For BiSb3Te4Se2 (Cm), the share of Te replaced by S is adjusted until the calculated formation energy lies within 0.004 eV/atom of -0.227 eV/atom. All runs use PBE+D3(BJ) in VASP. The set of permitted settings is restricted to 0, 25, 50, 75 and 100 %.

A first calculation at 0 % returns -0.187 eV/atom. An extreme setting was used first and gave a value above the target. The search is thus confined to the settings on the opposite side, of which 25 % is taken next. It yields -0.216 eV/atom. The change was in the correct direction but too small. Continuing to 75 % gives -0.274 eV/atom. The results at 25 % and 75 % lie on either side of the target. A run at 50 %, between them, gives -0.236 eV/atom. Settings 25 % and 50 % are adjacent, and the target -0.227 eV/atom falls between their results. Neither lies within the tolerance. Closest setting: 50 %, with -0.236 eV/atom. Estimated setting for the target, by linear interpolation: about 39 %.